Using HSE06 in the unnamed code, I searched for the pressure at which the calculated minimum direct gap of MgSiAs2 (I-42d) equals 1.81 eV to within 0.01 eV. I took the crystal structures from earlier relaxations performed with r2SCAN. Calculations can be carried out only at the following settings: 0, 0.5, 1 and 2 GPa.

I began at 1 GPa and obtained 1.77 eV. The result is too low, but one point cannot show the direction of change, so I added a run at 0 GPa. This gave 1.81 eV. This is close enough to 1.81 eV to fall within the tolerance, so no further runs were needed.